We looked for a crystal among 12 films with (11-20) faces that contain tin whose ionisation energy is 4.81 eV, with a tolerance of 0.03 eV. Each candidate was calculated in turn with LDA in VASP 6.6.1. The structures we used were relaxed beforehand with a different method, PBE.

Here are the band gaps of all the candidates, as found in earlier calculations.

```
candidate         crystal structure             film  band gap (eV)
Ge3Sn(11-20)                    R3m  8.5 Å, H-capped           0.55
Si2Sn(11-20)                  P-3m1  8.3 Å, H-capped           1.16
Mg2Sn2As3(11-20)                R3m            8.1 Å           0.38
BeSnAs2(11-20)                  R3m            4.0 Å           0.76
GeSn3(11-20)                   P3m1  9.1 Å, H-capped           0.56
Si2GeSn(11-20)                 P3m1  6.2 Å, H-capped           1.87
Ge2Sn(11-20)                  P-3m1  8.6 Å, H-capped           0.50
Si3Sn(11-20)                    R3m  8.1 Å, H-capped           1.09
SnPbTeS(11-20)                  R3m           11.0 Å           0.48
SiGe2Sn(11-20)                  R3m  8.4 Å, H-capped           0.84
SnPbSe2(11-20)                 R-3m            8.7 Å           0.79
MgSnO3(11-20)                   R-3           10.7 Å           1.18
```

Earlier results for films with (11-20) faces that contain tin show that those with a larger band gap mostly have a higher ionisation energy. We used this to guide which candidate to try. First we calculated Si2Sn(11-20): 4.85 eV. This is too high, so next we tried a crystal with a smaller band gap: Si3Sn(11-20), whose band gap is 1.09 eV. It gives 4.81 eV. This crystal fits the target of 4.81 eV, and the search ends after two runs.